For GaSb (zinc blende), we searched for the biaxial strain in the (110) plane yielding a mean nearest-neighbour distance of 2.6538 Å within 0.0010 Å, with each run calculated at the PET-OMat-S+D3(BJ) level in UPET 0.3.1. Runs can be carried out only at -0.75, 0, +0.75 and +1.5 %, with no intermediate settings.

We began at -0.75 %, which yields 2.6402 Å. So far the value is too low. It is known that stretching a crystal usually moves its atoms apart, and the search therefore continues with 0 %, for which we obtain 2.6542 Å. This agrees with the target of 2.6538 Å within the tolerance, and the search therefore ends here. Interpolation between the runs places the setting for exactly 2.6538 Å at roughly -0.021 %.